This study identifies, by calculation, the pressure required for the lattice parameter a of AlCuAg2 (P4/mmm) to equal 3.92 Å within 0.01 Å. All runs use PBEsol as implemented in VASP 6.6.1. No settings other than 0, 4, 8 and 16 GPa were included in the calculations.

A first run is performed at 0 GPa and gives 4.00 Å. The present value is too high. Because pressure usually shortens the lattice parameters, the appropriate next setting is 4 GPa, and this yields 3.96 Å. A straight line through the last two runs reaches the target at approximately 8.0 GPa. The nearest available setting, 8 GPa, gives 3.92 Å. The result agrees with 3.92 Å to within the tolerance, so the search ends here, after three runs in total.